The aim is to determine the thickness of a film with (100) faces at which the density of states near the Fermi level of YScSb (P4/nmm) reaches 1.44 states/eV per atom to within 0.02 states/eV per atom. The question is addressed through calculations with MS-PBEl in VASP. The crystal structures used in these calculations had previously been relaxed with r2SCAN. Runs were possible at 4.3, 6.4, 8.6 and 10.7 Å only, and the discussion below is confined to these settings.

As a starting point, the calculation at 8.6 Å gives 1.14 states/eV per atom. The value lies below the target. To establish the direction of the dependence, the calculation is repeated at 10.7 Å, where the result is 1.08 states/eV per atom. As the last step proved to be in the wrong direction, the search turns to 6.4 Å, on the other side, where the value is 1.26 states/eV per atom. Proceeding in the same direction, as the last step was insufficient, the next run at 4.3 Å yields 1.44 states/eV per atom. With this result, the target of 1.44 states/eV per atom is met within the tolerance, and the search concludes after four runs.